## Target volume per atom for Cd2TeS (P-4m2): search over biaxial strain in the (001) plane

We search for the biaxial strain in the (001) plane that brings the volume per atom of Cd2TeS (P-4m2) to 28.829 Å³, allowing 0.020 Å³, using PBEsol in GPAW. The available runs cover -0.75, 0, +0.75 and +1.5 % and no other settings.

Starting from 0 %, the calculation returns 28.969 Å³.

The value so far is too high. Since stretching a crystal usually gives it more volume, the next run moves to -0.75 %. It gives 28.841 Å³.

With this, the target is met and the search is complete.